Here the goal is a maximum atomic spin moment of 2.30 μB, to within 0.04 μB, among 8 films that contain iron. I did the calculations one by one with AM05 in SIESTA 5.4.2. Before these calculations, the geometries had already been relaxed with PBEsol.

For each candidate, the density of states near the Fermi level is known from earlier calculations and is shown below.

```
candidate           crystal structure                     film  DOS within 0.2 eV of the Fermi level (states/eV per atom)
KFe2As2(101)                   I4/mmm                    7.1 Å                                                        0.8
FeCo3(001)                       C2/c                    8.1 Å                                                        1.1
MnFeCo2Ni2Pt2(110)                  –   8 Å, Fe at the surface                                                        1.1
FePt(110)                      P4/mmm                    3.8 Å                                                        1.0
FeP(100)                         Pnma                   10.2 Å                                                        0.8
FeCo2Ni3(110)                    P4mm                    5.2 Å                                                        1.5
MnFeTe2(10-10)                  P-3m1                    3.5 Å                                                        1.2
Al3Fe4(001)                         –  10 Å, Al at the surface                                                        0.8
```

For films that contain iron, earlier results show that those with a higher density of states near the Fermi level mostly have a larger maximum atomic spin moment, so I used that to guide the choice.

I began with FePt(110). Its maximum atomic spin moment comes out at 3.16 μB. With the value too high, the next candidate is KFe2As2(101), with a lower density of states near the Fermi level (0.8 states/eV per atom). It yields 2.28 μB. KFe2As2(101) meets the target with 2.28 μB, after two runs.